The question is at which pressure the volume per atom of CoNi3Si3Ge (Pm) reaches 11.928 Å³, within 0.020 Å³. I answered it with PBEsol calculations in VASP 6.6.1. The only settings I can do runs at are 0, 1.5, 3 and 6 GPa.

My first run was at 0 GPa, which gives 12.039 Å³. So far the value is too high. We know that pressure lowers the volume per atom, so the next setting I tried was 3 GPa. It gave 11.850 Å³.

From a linear estimate on the last two runs, the target should be at about 1.8 GPa. I went with 1.5 GPa, the nearest option, and it gives 11.942 Å³. That meets the target within the tolerance, after three runs.